## How the pressure sets the density of W2MoN3 (I4/mmm)

We set out to find which pressure gives W2MoN3 (I4/mmm) a density of 13.417 g/cm³, within 0.010 g/cm³, by calculating with CHGNet 0.3.0 in the chgnet package. Only certain settings are open to the calculations here, namely 0, 2, 4 and 6 GPa.

The first run, at 0 GPa, gives 13.238 g/cm³. At this point the value is too low. It is well established that pressure raises the density, so 4 GPa is the sensible next step. It gives 13.421 g/cm³. That lies within the tolerance, and no further runs are needed.